# Search over pressure for the lattice parameter b of HfSnS4 (Cmmm)

At which pressure does HfSnS4 (Cmmm) have a lattice parameter b of 8.560 Å? Tolerance 0.003 Å. Runs use PET-MAD-S 1.6 in UPET. We can compute at 0, 0.5, 1 and 1.5 GPa and at no other settings.

Initial setting 0 GPa. Got 8.581 Å. 1 GPa is next, because pressure usually shortens the lattice parameters and the value so far is too high. It gives 8.537 Å. By a straight line through the last two points, the target lies at about 0.48 GPa. The run at 0.5 GPa, the closest setting available, gives 8.559 Å. That is within the tolerance. We stop here.